# Tuning the band gap of CsCl (CsCl type) by changing the share of Cs replaced by Rb

In this example we wanted to know at which share of Cs replaced by Rb the band gap of CsCl (CsCl type) reached 5.217 eV, within 0.010 eV. We answered this with PBEsol calculations in VASP. We restricted ourselves to 0, 33.3, 66.7 and 100 %, because no calculations could be carried out at any other setting.

At 66.7 %, the first calculation gave 4.994 eV. We were below the target and did not yet know the direction, so we tested 33.3 %. The result was 5.067 eV. The last step went the right way but not far enough. We moved further, to 0 %, and got 5.216 eV. That was close enough, and the search ended here.